The target is a work function of 4.0 eV, within 0.1 eV, and the candidates are 12 films with (111) faces. Calculations with r2SCAN in VASP 6.6.1 are run for one candidate after another. For each candidate, the mean nearest-neighbour distance is already known from previous calculations and is listed below.

```
candidate	crystal structure	film	mean nearest-neighbour distance (Å)
Th3Na(111)	Cu3Au type	11.4 Å	3.4161
IrSi2(111)	fluorite	16.4 Å	2.4342
Ni3Sn(111)	Cu3Au type	6.4 Å	2.5325
YIn3(111)	Cu3Au type	10.5 Å	3.2001
Ga2Au(111)	antifluorite	7.0 Å	2.6128
FeCo3(111)	Cu3Au type	8.0 Å	2.4677
CuAu3(111)	Cu3Au type	11.5 Å	2.7806
CoSi2(111)	fluorite	12.3 Å	2.2808
SrCa3(111)	Cu3Au type	6.4 Å	3.8594
Ba(111)	fcc	14.3 Å	4.4671
ThTl3(111)	Cu3Au type	8.2 Å	3.2791
Ru2P(111)	antifluorite	12.7 Å	2.3717
```

Earlier results for films with (111) faces show that those with a larger mean nearest-neighbour distance mostly have a smaller work function. The next candidate is chosen with this in mind.

The first candidate is Ni3Sn(111), with a calculated work function of 4.7 eV. To bring the value down, the next candidate should have a larger mean nearest-neighbour distance. The choice is YIn3(111), at 3.2001 Å, which gives 4.0 eV. This value matches 4.0 eV within the tolerance, so this crystal is the one that was looked for.